We want the biaxial strain in the (0001) plane at which Sb (R-3m) has an in-plane stress of 0.6 GPa, within 0.1 GPa. The calculations for this are done with SevenNet-0 in SevenNet. The available settings are -2, -1, +1 and +2 %, and runs can only be done at these values.

The first run, at +2 %, gives 1.0 GPa.

Our result is too high, so we need to move the setting. We know that more stretching needs more tensile stress. That points us to +1 %, which gives 0.6 GPa. Good, that lies within the tolerance of the target value. The search ends here.